Task: find the biaxial strain in the (0001) plane that brings the density of LiCuBi2S6 (R3) to 5.44 g/cm³. The result may deviate by 0.01 g/cm³. We compute with PBEsol in VASP. The search is limited to the settings -1.2, 0, +1.2 and +2.4 %.

The search begins at +2.4 %. This gives 5.28 g/cm³. The value so far is too low. We know that stretching a crystal usually lowers its density. The next setting is therefore +1.2 %. It gives 5.33 g/cm³. Draw a straight line through the last two points. It meets the target near -1.4 %. At -1.2 %, the closest setting, we get 5.43 g/cm³. This is within the tolerance. The search ends.